We search 10 crystals of space group R3m for one with a maximum zone-centre phonon frequency without LO shift of 612 cm⁻¹ within 10 cm⁻¹, calculating the maximum zone-centre phonon frequency without LO shift with PBE in VASP for one candidate at a time.

For each candidate, the volume per atom is known from earlier calculations and appears in the table below.

| candidate | volume per atom (Å³) |
|---|---|
| Al4SbAs2P | 24.409 |
| KScTeS | 27.812 |
| LiBTe2 | 23.875 |
| Al2CS | 15.710 |
| ZrMoCN | 11.379 |
| AlAuN2 | 12.662 |
| Mg2ZnCdO4 | 10.733 |
| AlGa4Sb5 | 30.061 |
| Si6SnC | 19.067 |
| Al7As5P2 | 22.745 |

The choice follows a trend from earlier results for crystals of space group R3m: those with a larger volume per atom mostly show a lower maximum zone-centre phonon frequency without LO shift.

The search begins with KScTeS, which yields 279 cm⁻¹. The value falls short of the target, and we choose ZrMoCN, whose volume per atom is smaller at 11.379 Å³. It gives 619 cm⁻¹. This crystal meets the requirement, and no further candidates need checking.